We look among 15 crystals that contain sodium for a band gap of 3.07 eV, within 0.20 eV. The band gap is computed for a single candidate at a time, using r2SCAN in the unnamed code.

For each candidate, the table shows its known mean atomic mass.

| candidate | structure | mean atomic mass (u) |
|---|---|---|
| NaLiBi2O6 | R32 | 54 |
| Na3SI | Pm-3m | 46 |
| K2Na2IClO | I4mm | 43 |
| Na3CuBr4 | P-43m | 57 |
| Na2ClF | P4/mmm | 25 |
| Na3PO4 | Pnma | 20 |
| K3NaTe2O8 | P-3m1 | 37 |
| NaLiSe2 | P-6m2 | 47 |
| NaHgP | P6_3mc | 85 |
| Na5LiC6 | Imm2 | 16 |
| NaAlGa | P4/nmm | 40 |
| Na2WO4 | spinel | 42 |
| Na2SO4 | Fddd | 20 |
| NaLaZr2O6 | Imm2 | 44 |
| KNaAl2Te4 | I422 | 78 |

Earlier results for crystals that contain sodium show a pattern. Those with a higher mean atomic mass mostly have a smaller band gap. This guides the choice of the next candidate. First up is KNaAl2Te4, with a band gap of 1.97 eV. That is too low. So the next crystal should have a lower mean atomic mass. We pick Na3CuBr4, with 57 u. It gives 2.15 eV. Too low. Na3SI has a lower mean atomic mass, namely 46 u, so it comes next. It gives 3.14 eV. This crystal is the one that was sought, and the search stops.